We want to find the biaxial strain in the (001) plane at which SiC7 (P-43m) has a density of 3.331 g/cm³, give or take 0.008 g/cm³. The runs use PET-MAD-S 1.6 in UPET. Calculations are possible at -1, 0, +1 and +2 %, and at no other settings.

The first run, at 0 %, gives 3.388 g/cm³. The current result is too high. It is known that stretching a crystal usually lowers its density, so the search continues with +2 %. This gives 3.285 g/cm³.

From the last two runs, a linear estimate lands at about +1.1 %. The closest setting we have is +1 %. There the value is 3.336 g/cm³. That is close enough to 3.331 g/cm³, and the search ends after three runs.